Problem: at which biaxial strain in the (001) plane does the in-plane stress of Mn2ZnCdTe4 (Cm) reach -0.454 GPa, within 0.100 GPa? I answer this with PBEsol calculations in Quantum ESPRESSO. I can only carry out calculations at -2, -1, +1 and +2 % and at no other setting.

At +2 % I obtain 1.006 GPa. -1 % is the next setting I try, because the value is too high and more stretching needs more tensile stress. It yields -0.512 GPa. The result lies within the tolerance, and I end the search. If I interpolate between the runs, the value -0.454 GPa falls at about -0.89 %.